Target: a mean nearest-neighbour distance of 2.5206 Å for Pt2SnTe3SeS2 (single layer), within 0.0007 Å. Setting: strain along a shortest lattice vector under uniaxial stress. Method: r2SCAN+rVV10 in VASP 6.6.1. Calculations are available only at -2.4, -1.2, 0, +1.2 and +2.4 %.

A first run at 0 % yields 2.5254 Å. Because stretching a crystal usually moves its atoms apart, a result that is too high points to -1.2 %. That setting gives 2.5218 Å. Still short of the target. A run further on, at -2.4 %, yields 2.5184 Å. Results for -2.4 % and -1.2 % enclose the target of 2.5206 Å. These settings are neighbours, and both miss the tolerance. The best result is 2.5218 Å, for -1.2 %. Interpolating linearly gives an estimate of about -1.6 %.